The volume per atom of SiGe6Sn5 (P3m1) should come to 28.4 Å³, within 0.1 Å³. The biaxial strain in the (11-20) plane that achieves this is sought with PBEsol in GPAW 26.7.0. Runs are possible only at 0, +1, +2 and +3 %.

Run one: 0 %, giving 27.3 Å³. Because stretching a crystal usually gives it more volume, a value that is too low calls for a move toward +1 %. There the result is 27.6 Å³. A straight line through the last two runs reaches the target near +3.7 %. The nearest available setting is +3 %, which gives 28.4 Å³. Here the search ends, since the result is within the tolerance.